Maximum zone-centre phonon frequency without LO shift across crystals of space group P3m1 that contain sulfur: search for a target value

Which of 12 crystals of space group P3m1 that contain sulfur has a maximum zone-centre phonon frequency without LO shift of 342 cm⁻¹, within 8 cm⁻¹? We calculate the maximum zone-centre phonon frequency without LO shift for one candidate at a time with PET-OMat-S+D3(BJ) in UPET 0.3.1.

From earlier calculations, the volume per atom of every candidate is already known:

<table>
<tr><th>candidate</th><th>volume per atom (Å³)</th></tr>
<tr><td>Ga2Tl2Se3S</td><td>26.71</td></tr>
<tr><td>HfSeS</td><td>22.95</td></tr>
<tr><td>Mo4Te2Se3S3</td><td>19.84</td></tr>
<tr><td>Zr2SeS3</td><td>22.49</td></tr>
<tr><td>Al8Se5S3</td><td>23.26</td></tr>
<tr><td>GeSn4Se5S5</td><td>23.48</td></tr>
<tr><td>Mo4Te4Se3S</td><td>21.59</td></tr>
<tr><td>In4Te2SeS</td><td>31.53</td></tr>
<tr><td>MgZn2SeS2</td><td>21.46</td></tr>
<tr><td>Hf2Se3S</td><td>23.60</td></tr>
<tr><td>Ge3SeS5</td><td>20.24</td></tr>
<tr><td>Al4SeS3</td><td>22.17</td></tr>
</table>

The choice follows a trend in earlier results for crystals of space group P3m1 that contain sulfur: where the volume per atom is larger, the maximum zone-centre phonon frequency without LO shift is mostly lower. The first candidate is Ge3SeS5, with a maximum zone-centre phonon frequency without LO shift of 406 cm⁻¹. The result lies above the target. We move to a larger volume per atom and take HfSeS (22.95 Å³), which yields 305 cm⁻¹. The last two results suggest, by a linear estimate, a volume per atom of about 21.96 Å³, so the next candidate is Al4SeS3 (22.17 Å³). Its result is 483 cm⁻¹. A linear estimate from the last two results points to a volume per atom near 22.79 Å³. The closest remaining candidate is Zr2SeS3, at 22.49 Å³, and it yields 340 cm⁻¹. The search therefore ends with this crystal as the one sought.